The task is to find the biaxial strain in the (100) plane at which KNaMg2As2 (P4mm) has a minimum direct gap of 1.39 eV, within 0.02 eV. Calculations with HSE03, run in VASP, provide the answer. The structures themselves come from an earlier relaxation with PBEsol. The available runs cover -1.5, 0, +1.5 and +3 % and nothing in between.

The first run, at 0 %, gives 1.55 eV.

The value is above the target. One point gives no direction, so we try +3 % next and get 1.26 eV.

A linear estimate based on the last two runs lands at about +1.7 %, so the next run uses +1.5 %, the nearest available setting. It gives 1.40 eV.

The value meets the target of 1.39 eV within the tolerance. The search is complete after three runs.